**Effect of pressure on the Fermi velocity of LiZnAuSn (F-43m)**

At which pressure does the Fermi velocity of LiZnAuSn (F-43m) reach 10.81 ×10⁵ m/s, within 0.02 ×10⁵ m/s? Calculations with optB86b-vdW in VASP answer this. The data set covers 0, 1.5, 3, 4.5 and 6 GPa and no other settings.

We start at 4.5 GPa. This gives 10.72 ×10⁵ m/s.

The result is below the target. A second run at 6 GPa shows the direction. It gives 10.81 ×10⁵ m/s. The result is within the tolerance, so no further run is needed.